Calculations with PBE, performed in Quantum ESPRESSO 7.5, are used to locate the strain along [1-100] under uniaxial stress at which YScAlInO6 (R3) has a minimum direct gap of 3.730 eV, within 0.009 eV. Calculations are available only at the following settings: -1.5, 0, +1.5 and +3 %.

The search begins at 0 %, where the result is 3.879 eV.
The value exceeds the target. Since one point alone gives no direction, a further run follows at −1.5 %, yielding 3.912 eV.
The last step went the wrong way, so the next run is at +1.5 %, on the other side. It gives 3.807 eV.
On a linear estimate from the last two runs, the target lies near +3.7 %. The nearest setting on offer is +3 %, with a result of 3.726 eV.
The result falls within the tolerance, which concludes the search.